Using PBEsol in SIESTA 5.4.2, we calculate the volume per atom of 15 crystals of three elements one by one until one reaches 17.812 Å³ within 0.700 Å³.

The candidates and their known mean atomic masses are listed below.

| candidate | mean atomic mass (u) |
|---|---|
| Ge2Bi2Te5 (Cm) | 133.47 |
| LiAuSn (P6_3/mmc) | 107.54 |
| Li2InNi (F-43m) | 46.85 |
| TaTl3Se4 (I-43m) | 138.75 |
| V2AsC (P6_3/mmc) | 47.20 |
| ZnWSe4 (P2/c) | 94.18 |
| RuAsO3 (R3m) | 44.80 |
| InCu2Sb (Pmn2_1) | 90.92 |
| NaSbS3 (R3c) | 48.19 |
| SrCaO2 (P4/mmm) | 39.92 |
| RbBrO3 (R3m) | 42.67 |
| Cs2HfF6 (P-3m1) | 62.03 |
| Ag3AuSn4 (C2/m) | 124.43 |
| CsKS (P4/nmm) | 68.02 |
| LuYIn6 (P4/mmm) | 119.10 |

Earlier results show that for crystals of three elements the mean atomic mass and the volume per atom mostly rise together: a higher mean atomic mass, a larger volume per atom. The choice follows this rule. Run 1, SrCaO2: 15.374 Å³. Too low. We move to a higher mean atomic mass and take NaSbS3 (48.19 u), which gives 23.176 Å³. A straight line through the last two results meets the target at a mean atomic mass of about 42.50 u, so we calculate RbBrO3, the nearest remaining at 42.67 u, and get 17.541 Å³. With the target, 17.812 Å³, met, this is the crystal sought. The search ends after three runs.